How the biaxial strain in the (0001) plane sets the Fermi velocity of ZnGeAsP (R3m)

This section asks which biaxial strain in the (0001) plane gives ZnGeAsP (R3m) a Fermi velocity of 4.11 ×10⁵ m/s, within 0.02 ×10⁵ m/s. Each run is a PBE calculation in GPAW. The calculations are limited to a fixed set of settings, namely -1, 0, +1 and +2 %.

A first calculation at 0 % yields 4.32 ×10⁵ m/s. The value is above the target. One run alone cannot tell us the direction, so we try +2 % next and obtain 4.10 ×10⁵ m/s. The result falls within the tolerance, which completes the search in two runs.